This search runs through 12 crystals of four elements, one calculation at a time, until one has a volume per atom of 27.875 Å³, within 0.800 Å³. All calculations use PET-OMat-S+D3(BJ) in UPET.

We already know the mean atomic mass of all candidates. The table lists it.

<table>
<tr><th>candidate</th><th>structure</th><th>mean atomic mass (u)</th></tr>
<tr><td>CsPbBr2Cl</td><td>P4/mmm</td><td>107</td></tr>
<tr><td>BaZr2PbO6</td><td>P4/mmm</td><td>62</td></tr>
<tr><td>ZrHfSn2S8</td><td>Pm</td><td>64</td></tr>
<tr><td>CsNaMgSe2</td><td>P-4m2</td><td>68</td></tr>
<tr><td>Sr2BiAsO6</td><td>I4/m</td><td>56</td></tr>
<tr><td>BiSbSe2I2</td><td>P2_1/m</td><td>124</td></tr>
<tr><td>Na2WSnO6</td><td>R-3</td><td>44</td></tr>
<tr><td>YSc2InN4</td><td>I-4m2</td><td>44</td></tr>
<tr><td>Ge2Sn2SeS7</td><td>P3m1</td><td>57</td></tr>
<tr><td>Cd6TeSe2S3</td><td>P31m</td><td>88</td></tr>
<tr><td>AlInSbAs</td><td>Pm</td><td>85</td></tr>
<tr><td>YSc3AlN5</td><td>Cm</td><td>32</td></tr>
</table>

Previous results for crystals of four elements point to a pattern. Those with a higher mean atomic mass tend to have a larger volume per atom, and this pattern steers the search. The first candidate is BaZr2PbO6, whose volume per atom comes out at 14.684 Å³. To bring the value up toward the target, we take CsPbBr2Cl, with a higher mean atomic mass of 107 u. Its result is 39.852 Å³. Joining the last two results with a straight line points to a mean atomic mass near 86 u. The closest remaining candidate is AlInSbAs, at 85 u, which yields 28.625 Å³. With this, the target of 27.875 Å³ is met within the tolerance, and the search among the crystals is over.